Which of these 8 crystals with the zinc-blende structure that contain nitrogen reaches a density of 3.480 g/cm³ (within 0.100 g/cm³)? We check one candidate after another with HSE06 calculations in the unnamed plane-wave code.

The mean atomic mass is already known for every candidate, as listed below.

| candidate | mean atomic mass (u) |
|---|---|
| GaN | 42 |
| AlN | 20 |
| MnN | 34 |
| BN | 12 |
| ZnN | 40 |
| ScN | 29 |
| CoN | 36 |
| InN | 64 |

In earlier results for crystals with the zinc-blende structure that contain nitrogen, the crystals with a higher density were mostly the ones with a higher mean atomic mass, so we use the mean atomic mass to guide the search. Our first calculation is for InN. The result is 6.923 g/cm³. That is too high. The next candidate, ScN, has a lower mean atomic mass (29 u) and gives 3.404 g/cm³. This crystal meets the target of 3.480 g/cm³ within the tolerance, and the search ends.